For Sr2AsH (P4/mmm), I want the share of Sr replaced by Ca that puts the lattice parameter c at 3.994 Å, within 0.010 Å. The runs use PBEsol in VASP 6.6.1. Only the settings 0, 25, 50, 75 and 100 % can be calculated here.

At 0 %, the first result is 4.044 Å.

At the extreme setting used first, the computed value is too high. The remaining settings lie on a single side, and 25 % is taken next. It gives 3.999 Å.

This result is within the tolerance, which ends the search after two runs.